The task is to find, among 9 crystals with the half-Heusler structure, one with a maximum zone-centre phonon frequency without LO shift of 272.15 cm⁻¹ to within 4.00 cm⁻¹. Candidates are calculated one by one with MACE-MPA-0 in MACE.

Earlier calculations give the volume per atom of every candidate, as set out in the following table.

```
candidate  volume per atom (Å³)
TiCoBi                   18.191
ScPdSb                   21.519
PdMoSi                   16.407
ScNiSb                   19.004
CePdSn                   25.869
ScNiP                    15.020
ZrCoAs                   16.602
ScPtSb                   21.601
PdSiAs                   17.866
```

Within crystals with the half-Heusler structure, earlier work shows that a lower maximum zone-centre phonon frequency without LO shift is mostly found together with a larger volume per atom, and candidates are chosen accordingly. For PdSiAs, the first candidate, the maximum zone-centre phonon frequency without LO shift comes out at 177.04 cm⁻¹. With the result below the target, ScNiP follows, having a volume per atom of 15.020 Å³, which is smaller. Its result is 290.57 cm⁻¹. A straight line through the last two results puts the target at a volume per atom of about 15.482 Å³. Of the candidates left, PdMoSi comes nearest (16.407 Å³), and it gives 271.71 cm⁻¹. As the value meets the target of 272.15 cm⁻¹ within the tolerance, the search ends with this crystal.